The task is to find the biaxial strain in the (0001) plane at which the mean nearest-neighbour distance of Si2Ge (P-3m1) reaches 2.3736 Å, within 0.0010 Å. We answer this with Tersoff calculations in LAMMPS. You can pick from 0, +1.2, +2.4 and +3.6 %, and no other settings are possible for the runs.

Our starting point is +2.4 %, with a result of 2.3830 Å. It helps to remember that stretching a crystal usually moves its atoms apart. Our value is too high, so 0 % is the next setting on the right side, and it gives 2.3654 Å. The linear estimate from the last two runs is about +1.1 %. At +1.2 %, the nearest available setting, we get 2.3741 Å. This is within the tolerance of the target, so the search stops here.